The following question is considered: which of 11 crystals with the rock-salt structure has a Drude plasma energy of 6.80 eV, within 0.20 eV? The Drude plasma energy is obtained with LDA in VASP 6.6.1, one candidate after another.

Earlier calculations provide the Fermi velocity for every candidate. These values are collected in the following table.

\begin{tabular}{lr}
\hline
candidate & mean Fermi velocity (×10⁵ m/s) \\
\hline
ScSe & 6.8 \\
TiN & 7.4 \\
YSe & 8.7 \\
HfC & 5.9 \\
LaTe & 6.5 \\
TiSi & 3.6 \\
ZrC & 5.6 \\
TiC & 5.5 \\
ZrB & 6.5 \\
YS & 9.2 \\
HfN & 11.2 \\
\hline
\end{tabular}

In earlier results for crystals with the rock-salt structure, the Drude plasma energy mostly rises with the Fermi velocity, a higher Fermi velocity going with a higher Drude plasma energy. This trend guides the selection.

The search begins with YS, and its Drude plasma energy is found to be 7.09 eV. The value is too high. The next candidate is therefore YSe, whose Fermi velocity is lower, at 8.7 ×10⁵ m/s, and for which 6.63 eV is obtained. The result lies within the tolerance of the target, so this is the crystal that was looked for, and the search is concluded after two runs.